**A search among crystals that contain tin for a crystal with a given band gap**

The question is which of 11 crystals that contain tin has a band gap of 2.972 eV, within 0.100 eV. We calculate the band gap for one candidate at a time, with HSE06@PBE in GPAW. Structural relaxation was done beforehand, with PBEsol. The following table gives the known mean atomic mass of the candidates.

| candidate | structure | mean atomic mass (u) |
|---|---|---|
| HfSnO3 | cubic perovskite | 69 |
| Si2SnCO8 | P3m1 | 26 |
| SiGe2SnO8 | P2/m | 35 |
| Mg3HfSn2O9 | P4/mmm | 42 |
| BaSr2Sn4PbO12 | P4/mmm | 59 |
| Si4SnC5 | I-4 | 29 |
| HfGe2SnO8 | Cmm2 | 48 |
| Sn4SeS7 | R3m | 65 |
| Ca2SnO4 | Pbam | 38 |
| Hf2Ge3SnO9 | P3m1 | 56 |
| K2HgSnTe4 | I-42m | 113 |

Among crystals that contain tin, a higher mean atomic mass mostly goes with a smaller band gap, as earlier results show. We use this to choose which candidate to calculate.

1. We start with SiGe2SnO8 and obtain a band gap of 3.594 eV.
2. That is too high, so a crystal with a higher mean atomic mass is next: HfGe2SnO8, with a mean atomic mass of 48 u. It gives 3.599 eV.
3. Against expectation, the value for HfGe2SnO8 moved away from the target. We keep in mind that the mean atomic mass is only a rough guide and carry on. We are above the target and go to a higher mean atomic mass: the calculation for BaSr2Sn4PbO12, with a mean atomic mass of 59 u, yields 3.030 eV.

That meets the target of 2.972 eV, so the search stops with this crystal.